# Lattice parameter c of ZnGeN2 (Ima2) as a function of pressure

We search for the pressure that brings the lattice parameter c of ZnGeN2 (Ima2) to 5.1509 Å within 0.0050 Å, using PBEsol in Quantum ESPRESSO 7.5. We can run calculations only at 0, 5, 10 and 15 GPa.

The first run, at 0 GPa, gives 5.2603 Å.

The current result is too high, and pressure usually shortens the lattice parameters. The search therefore tries 10 GPa next and obtains 5.1694 Å.

The direction is right and the step too small. A run further on, at 15 GPa, yields 5.1505 Å.

That result meets the tolerance, and the search ends after three runs.

Interpolation places exactly 5.1509 Å at about 14.89 GPa.

All runs described so far appear in the table below in the order they were made.

```
pressure (GPa)	c (Å)
0	5.2603
10	5.1694
15	5.1505
```